The task is to find the pressure that gives Zr2HfO6 (Immm) a lattice parameter a of 3.557 Å. The result may differ from the target by 0.001 Å. Each run uses PET-OMAD-S in UPET. Calculations are available only at 0, 1.5, 3 and 4.5 GPa.

We begin with a run at 0 GPa. This gives 3.571 Å.

The current value is too high. From physics, pressure usually shortens the lattice parameters. The search therefore moves to 3 GPa. This run gives 3.557 Å. This value is close enough to 3.557 Å. The search ends after two runs.